### Picking one crystal from crystals that contain potassium by its formation energy

Target: a formation energy of -0.8160 eV/atom, within 0.0900 eV/atom, among 12 crystals that contain potassium. Calculations run one candidate at a time, with MACE-MPA-0 in MACE. Known volume per atom of the candidates, taken from earlier calculations:

| candidate | structure | volume per atom (Å³) |
|---|---|---|
| K3BiCl6 | Fm-3m | 36.609 |
| KLaSn2O6 | Pmm2 | 13.815 |
| KYTi2O6 | P4/mmm | 11.841 |
| K2ZrAl2O6 | R-3m | 16.374 |
| K5NaAu2O2 | I4/mmm | 27.596 |
| KNaTaNbO6 | Pmm2 | 13.135 |
| K2AgI3 | P-3m1 | 39.398 |
| K6BiAs | P4/mmm | 37.039 |
| KZr2BiO6 | I-42m | 14.229 |
| KLiO | P6_3/mmc | 14.195 |
| K4ZnAsP | R3m | 35.729 |
| K7LiO4 | P-43m | 21.416 |

Among crystals that contain potassium, a larger volume per atom has mostly gone with a higher formation energy in earlier results, so that guides which candidate to try. Starting with KLiO: -1.4414 eV/atom. That is below the target, so the next candidate should have a larger volume per atom: K7LiO4, whose volume per atom is 21.416 Å³. It gives -1.0941 eV/atom. A straight line through the last two results puts the target at a volume per atom of about 27.198 Å³. Of those left, K5NaAu2O2 comes nearest (27.596 Å³) and gives -0.8201 eV/atom. That matches the target of -0.8160 eV/atom within the tolerance. Search done after three runs.